Tuning the uniaxial stress of CdPbTeSe (R3m) by strain along [11-20] under uniaxial stress

The aim is to find the strain along [11-20] under uniaxial stress that brings the uniaxial stress of CdPbTeSe (R3m) to -0.9 GPa, within 0.2 GPa. Each run is an r2SCAN calculation in VASP 6.6.1. For reference, the available settings are -3, -1.5, +1.5 and +3 %, and no others.

We begin at +3 %, which gives 1.4 GPa. It is known that more stretching needs more tensile stress. With the current value too high, the next setting to try is +1.5 %, which yields 0.8 GPa.

A linear estimate from the last two runs puts the target near -2.8 %. The closest setting that can be used is -3 %, and it gives -1.8 GPa. The last two points define a straight line that meets the target at about -1.4 %. At -1.5 %, the closest available setting, the value is -0.8 GPa. That is close enough to the target of -0.9 GPa, and the search stops here.